Matching the mean nearest-neighbour distance of SnC (zinc blende) to a target value through the share of C replaced by Ge

For SnC (zinc blende), the share of C replaced by Ge giving a mean nearest-neighbour distance of 2.6401 Å (within 0.0200 Å) is determined by a series of PBEsol runs in GPAW. Calculations are available for 0, 25, 50, 75 and 100 % only.

The search is started at 50 %, which gives 2.3479 Å. With the value too low and only one run available, the direction is unknown. A second run is therefore made at 100 %, giving 2.6453 Å. This result lies within the tolerance, so no further runs are made. For exactly 2.6401 Å, interpolation between the runs suggests a setting of about 99.1 %.